Screening crystals with the rock-salt structure for a chosen value of the transverse speed of sound

The task is to find, among 8 crystals with the rock-salt structure, a crystal whose transverse speed of sound is 3.79 km/s to within 0.08 km/s. Candidates are computed one by one with SevenNet-0 in SevenNet.

From earlier calculations, the candidates have these values of volume per atom:

```
candidate	volume per atom (Å³)
ScBi	27.6
LiCl	16.9
SnSe	27.8
ZrAs	20.6
GeTe	27.1
ZrN	12.3
GaN	9.8
KCl	32.3
```

Earlier results for crystals with the rock-salt structure show that those with a larger volume per atom mostly have a lower transverse speed of sound. This guides the choice of the next candidate.

1. We calculate SnSe first and obtain 1.82 km/s.
2. The value is below the target, so we turn to a crystal with a smaller volume per atom. For GaN, at 9.8 Å³, the result is 3.72 km/s.

This is the crystal we were looking for, and the search ends here.